Here we go through 16 crystals of space group R-3m that contain tungsten, calculating the mean nearest-neighbour distance of one at a time with PET-OMat-S in UPET, until one reaches 2.6161 Å within 0.0200 Å. Each candidate's mean atomic mass is available in advance, as listed below.

| candidate | mean atomic mass (u) |
|---|---|
| Ti3WC4 | 46.94 |
| TaW6Mo | 172.49 |
| Hf2VMn4W | 101.44 |
| Ta2Nb2WC5 | 79.16 |
| Nb4W3 | 131.88 |
| Ta4W3 | 182.19 |
| Ru3W2 | 134.18 |
| TaW | 182.39 |
| TaWC2 | 97.20 |
| TiWC2 | 63.93 |
| CoAgW4 | 150.36 |
| VW | 117.39 |
| VWN2 | 65.70 |
| NbW | 138.37 |
| Zr2Nb2WC5 | 61.22 |
| WMo3 | 117.92 |

The choice is guided by a trend seen in earlier results for crystals of space group R-3m that contain tungsten: a higher mean atomic mass mostly means a larger mean nearest-neighbour distance.

1. First we calculate VW and obtain 2.6562 Å.
2. Too high, so we pick a lower mean atomic mass. For Hf2VMn4W, with 101.44 u, we get 2.6171 Å.

The search ends here, since this crystal is the one sought.